At which biaxial strain in the (0001) plane does the density of states near the Fermi level of FeNi (R-3m) come to 0.878 states/eV per atom, within 0.003 states/eV per atom? Calculations with PBE, run in VASP 6.6.1, are used to find out. Results can only be obtained for -1.6, -0.8, 0, +0.8 and +1.6 %.

At 0 %, the first calculation gives 0.909 states/eV per atom. Too high, but with only one point the direction is unclear. A second run at -1.6 % gives 0.877 states/eV per atom. That is close enough to the target of 0.878 states/eV per atom, and the search stops after two runs.